The question is which share of Hf replaced by Nb brings the lattice parameter a of SrHfO3 (Pnma) to 5.829 Å, within 0.003 Å. Calculations with SevenNet-0 in SevenNet 0.13.0 answer it. The set of possible settings is limited to 0, 25, 50, 75 and 100 %.

Run one is at 25 %. It gives 5.817 Å. The value is too low, and one run gives no direction. So the next run is at 0 %. It gives 5.830 Å. This is close enough to 5.829 Å. The search is complete.